Among 13 crystals that contain gallium, a formation energy of -0.40 eV/atom, within 0.03 eV/atom, is sought. Each candidate is calculated in turn with PBE in VASP.

For each candidate, the volume per atom from earlier calculations is:

```
candidate,volume per atom (Å³)
Li4GaTl3Se8 (R3m),27.1
Al3GaFeNi3 (P4mm),12.1
Nb3Ga (Pm-3n),17.4
Ga2CoPd4 (Pnma),14.5
AlGa3Sb2As2 (P1),26.9
AlGa5Sb5As (Cm),29.0
Lu2GaInO6 (P-3m1),13.7
Al3Ga2BAs6 (P3m1),22.1
Ga2InBi3 (P3m1),35.8
Ga3InBi3P (R3m),31.5
Ti6GaBSb (P-6),16.1
ZrMn6Ga6 (Immm),14.1
Tm2Ga9Co3 (Cmcm),15.7
```

Among crystals that contain gallium, those with a larger volume per atom have mostly had a higher formation energy in earlier results, and the search uses this. For AlGa3Sb2As2, the first candidate, the formation energy is -0.23 eV/atom. Too high. Next is a crystal with a smaller volume per atom: Al3Ga2BAs6, at 22.1 Å³. It gives -0.23 eV/atom. The value lies above the target, so Nb3Ga is chosen for its smaller volume per atom, 17.4 Å³. It yields -0.19 eV/atom. The rule of thumb fails for Nb3Ga, whose result lies further from the target. The volume per atom is not the only factor. Since the value is too high, Ga2CoPd4 is tried next, having a smaller volume per atom of 14.5 Å³. It yields -0.39 eV/atom. The result is within the tolerance. This crystal is the one sought, found after four runs.